# Matching a wanted change in volume per atom within a set of bromine-doped crystals that contain tellurium

Which of 11 bromine-doped crystals that contain tellurium has a change in volume per atom of -1.147 %, within 0.070 %? We calculate the change in volume per atom for one candidate at a time, with rev-vdW-DF2 in VASP.

We already have the distance to the site's neighbours for all candidates from earlier calculations. They are listed below.

| candidate | crystal structure | defect | mean distance to neighbours (Å) |
|---|---|---|---|
| WMo3Te6Se2 | P3m1 | Br-doped, cell of 36 atoms | 2.698 |
| TaMoTe2Se2 | P3m1 | Br-doped, cell of 24 atoms | 2.704 |
| Mo2Te3Se | Pmm2 | Br-doped, cell of 24 atoms | 2.612 |
| CrTe2 | P-3m1 | Br-doped, cell of 27 atoms | 2.606 |
| NbMoTe2Se2 | P-6m2 | Br-doped, cell of 24 atoms | 2.598 |
| GeSb4Te7 | P-3m1 | Br-doped, cell of 36 atoms | 3.186 |
| PbSb2Te4 | R-3m | Br-doped, cell of 28 atoms | 3.067 |
| Bi2Sb2Te5Se | Cm | Br-doped, cell of 30 atoms | 3.130 |
| WMo3Te4S4 | P3m1 | Br-doped, cell of 36 atoms | 2.626 |
| TiWTe4 | P-6m2 | Br-doped, cell of 24 atoms | 2.634 |
| MoTeSe | Pm | Br-doped, cell of 24 atoms | 2.721 |

We choose the next candidate with a rule from earlier results. For bromine-doped crystals that contain tellurium, the change in volume per atom is mostly larger when the distance to the site's neighbours is larger.

The search begins with Br-doped TaMoTe2Se2, which gives -0.908 %.

Too high. We need a smaller distance to the site's neighbours, so we take Br-doped TiWTe4 (2.634 Å). It gives -1.184 %.

It is within the tolerance, so the search ends with this crystal.